The question is which of 12 crystals of three elements has an electronic permittivity within 0.200 of 6.973. LDA calculations in Quantum ESPRESSO 7.5 are done for one candidate at a time. Structural relaxation had been carried out beforehand with PBEsol. For each candidate, the minimum direct gap is already known from earlier calculations and is shown in the table.

\begin{tabular}{lrr}
\hline
candidate & structure & minimum direct gap (eV) \\
\hline
Li3ClO & Pm-3m & 4.650 \\
Si5GeN8 & F-43m & 3.454 \\
NaSbO3 & R-3 & 2.874 \\
NaAgCl2 & P4/mmm & 3.161 \\
ScInN2 & P3m1 & 1.491 \\
Cs3AlF6 & Fm-3m & 6.313 \\
AlAsO4 & I-4 & 4.336 \\
ScAl3N4 & P3m1 & 2.947 \\
Be2CdN2 & P-3m1 & 1.637 \\
Al3InN4 & Pm-3m & 3.112 \\
Ga3AlN4 & P-43m & 2.401 \\
PbTiO3 & P4mm & 2.182 \\
\hline
\end{tabular}

Earlier results for crystals of three elements show that those with a larger minimum direct gap mostly have a lower electronic permittivity. This was used to guide the choice.

Al3InN4 is calculated first. Its electronic permittivity is 6.128. Since the value is too low, the next candidate should have a smaller minimum direct gap. Ga3AlN4 (2.401 eV) is chosen and gives 5.491. The value for Ga3AlN4 is further from the target than expected from its minimum direct gap, which shows that minimum direct gap is not all that counts. Because the result is too low, ScInN2 is calculated next, as its minimum direct gap of 1.491 eV is smaller. It gives 6.893. The result matches the target of 6.973, so this is the crystal sought. The search took three runs.